Candidates: 15 crystals that contain calcium. Wanted: a minimum direct gap of 4.197 eV, tolerance 0.300 eV. The minimum direct gap is computed candidate by candidate with GLLB-SC in GPAW. Structures come from an earlier relaxation with PBE. Already available for all candidates: the mean atomic mass.

```json
[
  {"candidate": "CaBi2O4", "structure": "spinel", "mean atomic mass (u)": 75},
  {"candidate": "CaPdBr6", "structure": "R-3", "mean atomic mass (u)": 78},
  {"candidate": "CaSe", "structure": "rock salt", "mean atomic mass (u)": 60},
  {"candidate": "CaO", "structure": "rock salt", "mean atomic mass (u)": 28},
  {"candidate": "CaWO4", "structure": "I4_1/a", "mean atomic mass (u)": 48},
  {"candidate": "BaCaH4", "structure": "Pmn2_1", "mean atomic mass (u)": 30},
  {"candidate": "CaPbSe2", "structure": "P4/mmm", "mean atomic mass (u)": 101},
  {"candidate": "CaCd2As2", "structure": "P-3m1", "mean atomic mass (u)": 83},
  {"candidate": "BaSrCaMgSi2O8", "structure": "P3m1", "mean atomic mass (u)": 34},
  {"candidate": "CaClF", "structure": "P4/nmm", "mean atomic mass (u)": 32},
  {"candidate": "SrCaTi2O6", "structure": "P4mm", "mean atomic mass (u)": 32},
  {"candidate": "Ca2TeSe", "structure": "R-3m", "mean atomic mass (u)": 72},
  {"candidate": "CaGa2P2", "structure": "P6_3/mmc", "mean atomic mass (u)": 48},
  {"candidate": "CaSeO4", "structure": "I4_1/a", "mean atomic mass (u)": 31},
  {"candidate": "SrCaLi8B4O12", "structure": "P2/m", "mean atomic mass (u)": 16}
]
```

Guide for this search: among crystals that contain calcium, those with a higher mean atomic mass mostly have a smaller minimum direct gap. This comes from earlier results.

The first candidate is CaWO4. Its minimum direct gap comes out as 6.333 eV. The value is too high, so the search moves to a higher mean atomic mass. Ca2TeSe has 72 u, and its result is 4.055 eV. This crystal fits. The search is complete after two runs.